Out of 11 films with (100) faces, I wanted one whose ionisation energy came to 6.15 eV within 0.09 eV. I ran HSE06@PBE calculations in GPAW, one candidate after another. Before these runs, the structures had already been relaxed with PBE. Earlier calculations had given the band gap for every candidate, listed below.

```
candidate,crystal structure,film,band gap (eV)
CsClO3(100),Pmn2_1,9.8 Å,6.50
CsCSN(100),–,"8 Å, S at the surface",4.98
Na4ZrCO6(100),C2,4.7 Å,3.93
Mg2Zn2ClF7(100),–,"13 Å, Cl at the surface",2.82
Al3AsP2(100),Pmn2_1,7.9 Å,2.09
Al2GaAs3(100),Imm2,8.1 Å,1.82
Al2GaP2N(100),I-4m2,5.5 Å,0.93
As2Te3(100),C2/m,20.9 Å,0.86
Si2Sn(100),I-4m2,"4.1 Å, H-capped",2.05
Li2AgSb(100),Cmcm,12.1 Å,0.73
LiSiNO(100),Pca2_1,13.1 Å,5.07
```

In earlier results for films with (100) faces, the ionisation energy was mostly higher when the band gap was larger, which I used to pick the next candidate.

My first pick was As2Te3(100), with a result of 5.05 eV. Too low, so I moved to a larger band gap and tried Mg2Zn2ClF7(100), whose band gap is 2.82 eV. The result was 7.90 eV. The last two points, on a straight line, pointed to a band gap of about 1.62 eV. Among the remaining crystals, Al2GaAs3(100) with 1.82 eV was closest. It gave 5.63 eV. A straight line through the last two results put the target at a band gap of about 2.05 eV. Of the crystals left, Si2Sn(100) came nearest (2.05 eV), and it gave 5.23 eV. The step to Si2Sn(100) led away from the target, against expectation, so the band gap did not tell the whole story. The search continued. Since the value was too low, I went for Al3AsP2(100), with a larger band gap of 2.09 eV. It came out at 6.10 eV. Since that was close enough to 6.15 eV, this crystal was the one sought.